# A search among crystals that contain selenium for a given minimum direct gap

Target: a minimum direct gap of 0.6 eV, within 0.1 eV. Candidates: 11 crystals that contain selenium. Method: r2SCAN in VASP, one candidate per run. All geometries had been optimized with PBE before this work.

The mean atomic mass is known for every candidate. It is listed below.

| candidate | structure | mean atomic mass (u) |
|---|---|---|
| Mg3TeSeS | Imm2 | 51.92 |
| CaZn3Se4 | Amm2 | 69.01 |
| Au4SeS | Amm2 | 149.82 |
| Mg7Te6Se | R-3m | 72.48 |
| BiSeCl | Pnma | 107.80 |
| RuSe2 | Pa-3 | 86.34 |
| ZnSe | wurtzite | 72.18 |
| Be3Cd3Se5S | P3m1 | 65.93 |
| KNaSe | Pnma | 47.02 |
| Sn2Pb2SeS3 | R3m | 103.37 |
| Ga6Se7 | P2_1/m | 74.70 |

This trend holds for crystals that contain selenium in earlier results: a higher mean atomic mass mostly means a smaller minimum direct gap. It guides the next choice. The search begins with Be3Cd3Se5S, which gives 1.4 eV. Since the value is too high, we try RuSe2. Its mean atomic mass of 86.34 u is higher. The result is 0.7 eV. The tolerance is met. The search is complete after two runs.